The biaxial strain in the (001) plane at which the density of CeO2 (fluorite) attains 7.31 g/cm³, to within 0.02 g/cm³, is to be determined. For this purpose, calculations are carried out with r2SCAN using VASP. The settings open to calculation are restricted to -2, -1, 0, +1 and +2 %.

A first calculation is made at 0 %, giving 7.12 g/cm³. The value obtained so far is too low. Since stretching a crystal usually lowers its density, the next run is made at -1 %, which gives 7.22 g/cm³.

A linear estimate from the last two runs places the target at about -1.9 %. The run is therefore made at -2 %, the nearest available setting, and yields 7.32 g/cm³. This is within the tolerance, and the search ends.